The task is to determine the pressure that brings the mean nearest-neighbour distance of AlCo (CsCl type) to 2.40 Å within 0.01 Å. All runs use PBEsol in VASP 6.6.1. Runs are available only at the following settings: 0, 3, 6 and 12 GPa.

Starting at 0 GPa, the calculation gives 2.44 Å. The current value is too high. Since pressure usually brings the atoms closer together, the next run uses 6 GPa. It gives 2.42 Å. A straight line through the last two runs reaches the target at about 12.0 GPa. The nearest available setting is 12 GPa, which gives 2.40 Å. This satisfies the tolerance, so no further runs are needed. Total: three runs.